**Which biaxial strain in the (001) plane gives GaAlN2 (P-4m2) the required band gap**

The task is to find the biaxial strain in the (001) plane at which the band gap of GaAlN2 (P-4m2) reaches 4.224 eV, within 0.020 eV. G0W0@PBE calculations in VASP provide the answer. The structures are relaxed with PBE first and then used as they are. The available runs cover -2, -1, 0, +1 and +2 % and no settings in between.

A first calculation at 0 % returns 4.086 eV. The value falls short of the target. A single run gives no direction, so we try +1 % next and get 4.036 eV. From the last two runs, a linear estimate gives about −2.8 %. The closest setting is −2 %, and it gives 4.211 eV. That result meets the tolerance, and the search ends after three runs.